# Search for a prescribed density among crystals that contain tungsten

Which of 15 crystals that contain tungsten has a density of 10.81 g/cm³, within 0.40 g/cm³? We calculate the density one candidate at a time with PET-OMAD-S in UPET. For guidance, the mean atomic mass of each candidate is listed:

```
candidate          mean atomic mass (u)
VWSi4 (P4/mmm)                     57.9
Li6WSiSe8 (P-42m)                  55.3
Ta2W (Fmmm)                       181.9
TiTa4WC6 (P3m1)                    85.6
W2C (Pbcn)                        126.6
WB (Cmcm)                          97.3
WSb2Se6 (Aea2)                    100.1
Nb6WC2O5 (P3m1)                    60.4
AlWN2 (P3m1)                       59.7
AlWB (Cmcm)                        73.9
ZrTiWSi6 (P2)                      54.6
Ta4VWC6 (P3m1)                     85.9
WMo (P2_1/m)                      139.9
WP (Pnma)                         107.4
WSeO6 (P4cc)                       44.9
```

Earlier results for crystals that contain tungsten show that a higher mean atomic mass mostly goes with a higher density, which guides the choice.

The calculation begins with WP and yields 12.48 g/cm³.

This is too high, so a crystal with a lower mean atomic mass follows: WB (97.3 u), giving 15.71 g/cm³.

The result of WB moved away from the target, against the rule of thumb, so the mean atomic mass is not all that counts. The search continues. Since the value lies above the target, we turn to Li6WSiSe8, whose mean atomic mass is lower at 55.3 u. It gives 3.13 g/cm³.

The linear estimate is a mean atomic mass of about 80.9 u. TiTa4WC6, whose mean atomic mass is 85.6 u, comes nearest and gives 13.34 g/cm³.

Joining the last two results by a straight line gives a mean atomic mass of about 78.1 u for the target. AlWB, with 73.9 u, is nearest and gives 10.67 g/cm³.

This crystal is the one sought, and the search ends.